Which of 10 crystals that contain antimony has an elastic constant C12 of 35 GPa, within 3 GPa? The elastic constant C12 is calculated for one candidate at a time, with PBEsol in the unnamed code.

Values of the formation energy from earlier calculations are given below for all candidates.

```
candidate    structure  formation energy (eV/atom)
Al5Sb3P2           R3m                     -0.2252
In7Sb3As4          R3m                     -0.1163
MgSb2O6       P4_2/mnm                     -1.8104
Ga7Sb2As2P3        R3m                     -0.2451
SnSb         rock salt                     -0.0325
Cu3SbTe4         I-42m                     -0.0114
ZnGeSb2          I-42d                      0.0271
Ga4SbAsP2        I-42m                     -0.2734
GaAlSb2          I-42d                     -0.1189
Ti2Sb2O7         Fd-3m                     -2.1864
```

Earlier results for crystals that contain antimony show that those with a higher formation energy mostly have a lower elastic constant C12. This was used to guide the choice of candidates.

First, Ti2Sb2O7 is calculated, giving an elastic constant C12 of 122 GPa.

Since the value is too high, a candidate with a higher formation energy is chosen. Ga7Sb2As2P3 (-0.2451 eV/atom) gives 40 GPa.

The straight line through the two latest results indicates a formation energy of about -0.1267 eV/atom. Among those left, GaAlSb2, at -0.1189 eV/atom, is nearest. It yields 39 GPa.

With the result too high, SnSb is taken next, as its formation energy of -0.0325 eV/atom is higher. It gives 18 GPa.

A crystal with a lower formation energy is required, as the last value is too low. In7Sb3As4, whose formation energy is -0.1163 eV/atom, yields 35 GPa.

The target of 35 GPa is matched within the tolerance by this crystal, and the search was closed after five runs.